**Search over pressure for the target mean nearest-neighbour distance of MgTe (P4_2/mnm)**

The question is which pressure gives MgTe (P4_2/mnm) a mean nearest-neighbour distance of 2.771 Å, within 0.002 Å. It was answered by calculations with PBEsol in the unnamed plane-wave code. Bear in mind that we can only look at 0, 0.5, 1 and 1.5 GPa, since those are the settings for which runs can be done here.

The search begins at 0.5 GPa, which gives 2.759 Å.

The value so far is too low. Since pressure usually brings the atoms closer together, the next setting to try is 0 GPa, which gives 2.772 Å. This is within the tolerance of the target, so the search stops here after two runs.